At which thickness of a hydrogen-capped film with (10-11) faces does the electron affinity of Si (R-3) reach 3.91 eV, within 0.03 eV? I answer this with PBE calculations in GPAW. The available settings are 5.8, 10.5, 15.1 and 19.8 Å. I cannot run the calculation at any other value.

Starting at 19.8 Å, I get 4.06 eV. Because the first run, at the end of the range, gave a value that was too high, I could only move in one direction. I chose 15.1 Å and obtained 3.99 eV. The change helped but not enough. Going on to 10.5 Å, I get 3.91 eV. So the answer is 10.5 Å, with 3.91 eV, found in three runs.